# Finding the strain along [11-20] under uniaxial stress that gives TiMoSeS (P3m1) the volume per atom we want

We run UPET with PET-OMAD-S on TiMoSeS (P3m1) and change the strain along [11-20] under uniaxial stress until the volume per atom lands on 15.076 Å³, within 0.010 Å³. Here the calculations cover -1.5, -0.75, 0, +0.75 and +1.5 % and no other settings.

We start at −0.75 % and get 14.945 Å³. Right now we are too low. Here the physics helps: stretching a crystal usually gives it more volume. That points us to 0 %, which gives 15.000 Å³. We take a linear estimate through the last two runs: about +1.04 %. The nearest available setting, +0.75 %, gives 15.052 Å³. The value moves toward the target without reaching it. We step further to +1.5 % and get 15.104 Å³. We end up stuck between +0.75 % and +1.5 %. They are neighbours, and 15.076 Å³ lies between their results, yet neither is within the tolerance. +0.75 % comes closest with 15.052 Å³. A straight line between the two puts the target at roughly +1.10 %.